The task is to find the pressure at which ReMoSe4 (P-6m2) has a mean nearest-neighbour distance of 2.5249 Å, allowing a deviation of 0.0009 Å. To do so, we perform calculations with PBE+D3(BJ) in GPAW. In the present case, a calculation can be run at 0, 1.5, 3 and 6 GPa only.

Our starting point is 3 GPa, which gives 2.5150 Å.

Our result is too low, and we use what is known to decide the next step. As pressure usually brings the atoms closer together, the appropriate setting is 1.5 GPa. With it we obtain 2.5197 Å.

The last two runs define a straight line, which crosses the target at approximately −0.2 GPa. At the nearest available setting, 0 GPa, we obtain 2.5247 Å.

This is within the tolerance of the target, so the search ends here after three runs.